## Candidates among crystals of space group P6_3/mmc for a chosen bulk modulus

Which of 8 crystals of space group P6_3/mmc has a bulk modulus of 74.8 GPa, to within 9.0 GPa? Each candidate is calculated in turn with PET-OMat-S in UPET.

The mean nearest-neighbour distance of each candidate, known from earlier calculations, is listed below.

```
candidate	mean nearest-neighbour distance (Å)
Al3Rh	2.523
Ti4SiN3	2.172
Y	3.559
NaNbS2	2.596
Zr2AlN	2.452
VCrN2	2.045
TaRuN2	2.181
Hf4VN3	2.335
```

Candidates are picked using a trend seen in earlier results for crystals of space group P6_3/mmc, where a larger mean nearest-neighbour distance mostly goes with a lower bulk modulus. The first candidate is TaRuN2, with a bulk modulus of 329.1 GPa. This is too high, so a crystal with a larger mean nearest-neighbour distance is tried next: Y, whose mean nearest-neighbour distance is 3.559 Å. It gives 34.5 GPa. The value is below the target. The next candidate has a smaller mean nearest-neighbour distance: NaNbS2, at 2.596 Å, which gives 78.5 GPa. The search is complete after three runs, as this is the crystal sought.